Which of 10 crystals of space group P31m reaches a mean nearest-neighbour distance of 2.5601 Å, within 0.0300 Å? We answer this with PBEsol in VASP 6.6.1, calculating one candidate at a time. Below, we list the mean atomic mass that is already known for each candidate.

| candidate | mean atomic mass (u) |
|---|---|
| B6SbP5 | 28.5 |
| AlGa5P6 | 46.8 |
| TiTaN | 80.9 |
| Zn6P3IBr2 | 64.3 |
| AlGa5N6 | 38.3 |
| Al3Tl3Sb2AsP3 | 92.1 |
| Zn6Te5Se | 92.4 |
| Al5InSb6 | 81.7 |
| AlGa5As6 | 68.8 |
| Zn3Hg3Te5Se | 126.2 |

The search draws on a trend from earlier results: crystals of space group P31m with a higher mean atomic mass mostly have a larger mean nearest-neighbour distance.

First, we calculate AlGa5As6 and obtain 2.4494 Å. To raise the value, the next candidate is TiTaN, with a higher mean atomic mass of 80.9 u. It gives 2.0983 Å. With TiTaN, the value moves away from the target, which shows that the mean atomic mass is not the only factor at work. Since the value is too low, we move to a higher mean atomic mass and calculate Zn3Hg3Te5Se (126.2 u), which yields 2.6306 Å. Too high, so we choose Zn6Te5Se, whose mean atomic mass is lower at 92.4 u. Its result is 2.5525 Å. With this result inside the tolerance, the search is complete.